The task is to find the biaxial strain in the (0001) plane that brings the minimum optical phonon frequency of NiAs (NiAs type) to 84 cm⁻¹, within 2 cm⁻¹. Each run is an r2SCAN calculation in VASP 6.6.1. Only the settings 0, +0.75, +1.5 and +2.25 % are open to us.

We begin at 0 %. The result is 118 cm⁻¹. The first run used an extreme setting. Its value is too high. Only settings on one side remain. The next run uses +0.75 %. It gives 107 cm⁻¹.

The last two runs define a straight line. That line hits the target at roughly +2.32 %. The run at +2.25 %, the nearest setting, gives 85 cm⁻¹. This falls within the tolerance. No further runs are needed.

All runs so far are collected below in the order in which they were carried out.

| strain (%) | min. optical phonon at Γ (cm⁻¹) |
|---|---|
| 0 | 118 |
| 0.75 | 107 |
| 2.25 | 85 |